Which biaxial strain in its plane gives WSe2 (single layer) a minimum direct gap of 1.43 eV, within 0.02 eV? To find out, we calculate the minimum direct gap with PBE in ABINIT 10.8.3 at several settings. We can carry out runs at 0, +1, +2 and +3 % and at no other settings.

Our first calculation is made at 0 %. It gives 1.54 eV. Starting at an end of the range gave a value that was too high. That leaves a single direction to search in, and the next choice is +1 %. It yields 1.42 eV. This is within the tolerance, and the search ends here after two runs. An exact value of 1.43 eV would lie, by interpolation, at about +0.92 %.